# Screening crystals that contain tin by maximum zone-centre phonon frequency without LO shift

Target: a maximum zone-centre phonon frequency without LO shift of 239.0 cm⁻¹, within 20.0 cm⁻¹. The candidates are 16 crystals that contain tin. We run SevenNet-l3i5 calculations in SevenNet, one crystal after another.

The mean nearest-neighbour distance of every candidate is already known from earlier calculations. Here they are.

| candidate | structure | mean nearest-neighbour distance (Å) |
|---|---|---|
| NiCuPd2Sn4 | C2/m | 2.61 |
| ZnSnTe2 | R-3m | 2.99 |
| Si5Ge6Sn | C2 | 2.44 |
| GaFe6Sn | P-6m2 | 2.53 |
| SiGe3Sn2 | Cm | 2.51 |
| SnO2 | P4_2/mnm | 2.09 |
| MgCd3Sn2O8 | Pm | 2.14 |
| CsKSn2Cl6 | P4/mmm | 3.02 |
| SnPb3 | R3m | 3.00 |
| Zr10AlSi6Sn | P-31m | 2.78 |
| ZnSnO3 | R32 | 2.06 |
| CuAu2Sn3 | R-3c | 2.74 |
| Hf2Sn2Pb3C3 | R3m | 2.41 |
| CaZr2SnSe6 | P4/mmm | 2.84 |
| CoCu5Sn6 | R-3 | 2.56 |
| KSnF3 | cubic perovskite | 2.55 |

The choice is guided by earlier results for crystals that contain tin. They show that a larger mean nearest-neighbour distance mostly comes with a lower maximum zone-centre phonon frequency without LO shift.

1. Candidate 1 is ZnSnO3. It gives 621.2 cm⁻¹.
2. Too high. We move to a larger mean nearest-neighbour distance and try NiCuPd2Sn4 (2.61 Å). The result is 215.2 cm⁻¹.
3. A straight line through the last two points hits the target near a mean nearest-neighbour distance of 2.58 Å. The best remaining match is CoCu5Sn6, at 2.56 Å. Its result is 218.2 cm⁻¹.
4. Since the value is too low, we look for a smaller mean nearest-neighbour distance. SiGe3Sn2 has 2.51 Å. It gives 339.9 cm⁻¹.
5. Since the value is too high, we look for a larger mean nearest-neighbour distance. KSnF3 has 2.55 Å. It gives 154.0 cm⁻¹.
6. Too low. We move to a smaller mean nearest-neighbour distance and try GaFe6Sn (2.53 Å). The result is 236.4 cm⁻¹.

GaFe6Sn meets the target with 236.4 cm⁻¹. The search took six runs.